Strain along [11-20] under uniaxial stress needed to reach a target uniaxial stress in LiTaO3 (R3c)

Using LDA in SIESTA, we determine at which strain along [11-20] under uniaxial stress the uniaxial stress of LiTaO3 (R3c) comes to -2.125 GPa, within 0.200 GPa. The runs were limited to -1, -0.5, +0.5 and +1 %, and any answer has to be chosen from among these settings.

At +1 %, the starting point, the result is 2.116 GPa. Because more stretching needs more tensile stress, a result that is too high tells us which side to search on. The next run uses +0.5 % and gives 1.045 GPa. Drawing a straight line through the last two points gives about -0.98 % for the target. The nearest setting we can use is -1 %. It gives -2.189 GPa. Since this lies within the tolerance, the search is finished.